Which of 9 crystals that contain oxygen has a minimum direct gap of 0.55 eV, within 0.06 eV? Candidates are calculated one at a time, using r2SCAN+D3(BJ) in GPAW.

Each candidate's mean atomic mass is listed below. No calculation is needed for it.

| candidate | mean atomic mass (u) |
|---|---|
| MgZrO3 (P4mm) | 33 |
| HgO (P3_221) | 108 |
| LiBe2BO3F2 (R32) | 14 |
| NbCl3O (P4_2/mnm) | 43 |
| ZnCdH4O4 (P2/m) | 25 |
| AlGaO3 (R3m) | 29 |
| MgSn3O4 (Pmm2) | 56 |
| In2Ge4O11 (P-1) | 41 |
| Ag2Bi2SO3 (Imm2) | 89 |

For crystals that contain oxygen, mean atomic mass and minimum direct gap tend to move in opposite directions. Earlier results show a higher mean atomic mass mostly paired with a smaller minimum direct gap. This steers the choice.

The opening candidate, NbCl3O, yields 2.84 eV. That is too high. The next candidate has a higher mean atomic mass: Ag2Bi2SO3, at 89 u. It gives 0.59 eV. This is the crystal sought. The search ends.